Here the task is to pick, out of 13 crystals of space group Imm2 that contain selenium, one whose bulk modulus is 54.41 GPa, within 1.00 GPa. Each candidate is run separately with PET-MAD-S 1.6 in UPET.

From earlier calculations, the volume per atom of each candidate is already known:

```
candidate,volume per atom (Å³)
Zn3Te2Se,26.5
V2SeS,14.4
Cd3Te2Se,33.0
Be4HgSe4S,18.7
Hg3Te2Se,33.6
Zn5SeS4,20.2
BeCd2SeS2,22.1
CdHg4Se4S,28.9
Zn5Te2Se3,24.9
Zn2HgTe2Se,28.7
Mg4CdSe4S,26.1
Zn2HgSeS2,22.6
Zn3Cd2TeSe4,26.2
```

Earlier results for crystals of space group Imm2 that contain selenium show that those with a larger volume per atom mostly have a lower bulk modulus, which helps guide the choice. I began with Zn3Te2Se and got a bulk modulus of 50.32 GPa. Too low. Moving to a smaller volume per atom, the next candidate is Zn3Cd2TeSe4 at 26.2 Å³, giving 51.94 GPa. To bring the value up, Mg4CdSe4S is next, as its volume per atom is smaller (26.1 Å³). The result is 49.55 GPa. Here Mg4CdSe4S breaks the rule of thumb, moving away from the target, so more than volume per atom matters. Since the result is below the target, I picked Zn5Te2Se3, with a smaller volume per atom of 24.9 Å³, and got 54.01 GPa. Close enough: this is the crystal that was wanted.